This search goes through 12 films that contain zirconium to find one whose ionisation energy is 7.4 eV, within 0.1 eV. Candidates are run one at a time with PBE in CP2K. We did not relax the structures with the same method: that step was done with PBEsol.

The following table gives the band gap for each candidate, as obtained in earlier calculations.

\begin{tabular}{lrrr}
\hline
candidate & crystal structure & film & band gap (eV) \\
\hline
ZrHfO4(010) & P2\_1/m & 3.4 Å & 4.364 \\
Zr2SO3(100) & – & 10 Å, S at the surface & 1.370 \\
ZrCdN2(10-10) & R-3m & 3.8 Å & 0.207 \\
ZrHfS4(010) & P2\_1/m & 5.6 Å & 0.742 \\
ZrGeO4(001) & I4\_1/a & 7.9 Å & 3.896 \\
ZrHfSe4(100) & I-4m2 & 7.9 Å & 0.382 \\
Cs2ZrI6(111) & Fm-3m & 6.7 Å & 1.950 \\
CaSc2ZrO6(010) & P2\_1/c & 5.1 Å & 3.447 \\
ZrSiC2(11-20) & P6\_3mc & 8.2 Å & 0.917 \\
Zr5Si5Se4O16(001) & – & 13 Å, Se at the surface & 0.430 \\
ZrTiS4(010) & P2\_1/m & 5.5 Å & 0.519 \\
ZrTiO4(100) & C2/m & 12.2 Å & 3.367 \\
\hline
\end{tabular}

Among films that contain zirconium, a larger band gap has mostly gone with a higher ionisation energy in earlier results, and the search uses this to choose the next candidate.

Our first calculation, for ZrTiS4(010), gives an ionisation energy of 6.2 eV. The target lies above this result, so the search continues with Cs2ZrI6(111), which has a larger band gap of 1.950 eV. It yields 5.6 eV. Here the rule of thumb fails: the result for Cs2ZrI6(111) lies further from the target. The band gap is only part of the picture, and the search continues. Since the value is too low, we pick ZrHfO4(010), whose band gap is larger at 4.364 eV. The calculation gives 7.4 eV. This is the crystal the search was looking for.